### Matching a wanted band gap within crystals that contain sulfur

Question: which of 15 crystals that contain sulfur has a band gap of 2.126 eV, within 0.100 eV? The band gap is calculated one candidate at a time with LDA in Elk 10.4.9. The crystal structures had been relaxed with PBE before these calculations.

The table lists the mean atomic mass, known beforehand, for each candidate.

```
candidate         mean atomic mass (u)
LaYS3 (P3m1)                      64.8
GaCdS2Cl (P2/m)                   56.3
Sc2CdS4 (I-4)                     47.2
Hf2SN (P4/mmm)                   100.8
VCu3S4 (P-43m)                    46.2
MgSnS2 (P4/mmm)                   51.8
GaHgS2Cl (P2/m)                   74.0
YPbPS (P4/mmm)                    89.8
SnPbSeS (P4/mmm)                 109.2
HgS (wurtzite)                   116.3
Al2CdS4 (I-4)                     42.1
MgS (rock salt)                   28.2
CdSnSeS (P4/mmm)                  85.5
LuTaS2 (R-3m)                    105.0
CaS (rock salt)                   36.1
```

The choice of candidates follows a trend seen earlier for crystals that contain sulfur. Those with a higher mean atomic mass mostly have a smaller band gap.

Run 1, GaCdS2Cl: 0.477 eV. Below target. Next is CaS, with a lower mean atomic mass of 36.1 u: 2.167 eV. This crystal is the one that was looked for, and the search ends.